Using LAMMPS 22 Jul 2025 and Tersoff, we sought the pressure at which the maximum zone-centre phonon frequency without LO shift of Si5Ge3 (Cmm2) comes to 531 cm⁻¹, with a tolerance of 2 cm⁻¹. The possible settings are 0, 2, 4 and 6 GPa, and no others.

Starting at 0 GPa, we obtain 515 cm⁻¹.

With the first run at an extreme setting and its value too low, the search can only continue to one side. 2 GPa gives 531 cm⁻¹.

That matches 531 cm⁻¹ within tolerance, so the search stops here, after two runs.